The search covers 15 crystals that contain hafnium, looking for one with a volume per atom of 11.1 Å³, within 0.4 Å³. Each candidate is calculated separately with optB86b-vdW in VASP. What is known in advance is the mean atomic mass of each candidate, given in the following table.

```
candidate           mean atomic mass (u)
HfTiSe2S2 (P3m1)                    74.7
HfO2 (Pca2_1)                       70.2
HfTi2CN2 (I4/mmm)                   52.4
HfW2 (cubic Laves)                 182.1
Hf2Sn2PI (P4mm)                    125.4
Hf3Mo3C2N4 (P3m1)                   75.3
ZrHf2N (Cmmm)                      115.6
HfNbGe2 (P4/mmm)                   104.2
Hf2CN (P4/mmm)                      95.7
Zr2Hf2CN3 (C2/m)                    74.2
Hf2Ag (I4/mmm)                     155.0
Hf2TiC3 (I4/mmm)                    73.5
HfO2 (rutile)                       70.2
Hf4C3N (Pm-3m)                      95.5
Hf3C2N (I4/mmm)                     95.6
```

The search is guided by earlier results for crystals that contain hafnium, in which a higher mean atomic mass usually came with a larger volume per atom.

First up is HfNbGe2, which gives 19.0 Å³. That is too high, so the next candidate should have a lower mean atomic mass: HfTi2CN2, at 52.4 u. It gives 10.5 Å³. That is too low, so the next candidate should have a higher mean atomic mass: HfO2 (Pca2_1), at 70.2 u. It gives 11.0 Å³. This crystal meets the target, and the search stops here.